## Search over share of Al replaced by Ga for a wanted lattice parameter a of Al3InO6 (R3)

This workflow looks for the share of Al replaced by Ga that brings the lattice parameter a of Al3InO6 (R3) to 5.08 Å, allowing a deviation of 0.01 Å, and answers the question with PBE calculations in VASP 6.6.1. The available settings are 0, 33.3, 66.7 and 100 %, and runs at any other setting are not possible.

Starting at 66.7 %, the workflow obtains 5.13 Å.

As the result is too high and the direction of change is not yet known, the workflow tries 0 % next and obtains 5.01 Å.

A straight line through the last two runs reaches the target at about 39 %. The nearest available setting is 33.3 %, which gives 5.08 Å.

Since the result falls inside the tolerance, the search is complete after three runs.

All of these runs are collected in the following table, in the sequence in which they were carried out.

```
share replaced (%)  a (Å)
66.7                 5.13
0                    5.01
33.3                 5.08
```